For Ni4Si3Ge (Pm), the share of Ni replaced by Pt is varied until the calculated volume per atom equals 15.029 Å³ within 0.200 Å³. All runs use PBE in the unnamed plane-wave code. Calculations are available only at the following settings: 0, 25, 50, 75 and 100 %.

An initial run is made at 0 % and gives 12.601 Å³. With the first run at the limit of the range giving too low a value, the remaining settings all lie on one side of it. Of these, 25 % is taken next. The result is 13.420 Å³. A straight line through the last two runs reaches the target at about 74 %. The nearest available setting is 75 %, which gives 15.000 Å³. This satisfies the tolerance, and the search is concluded.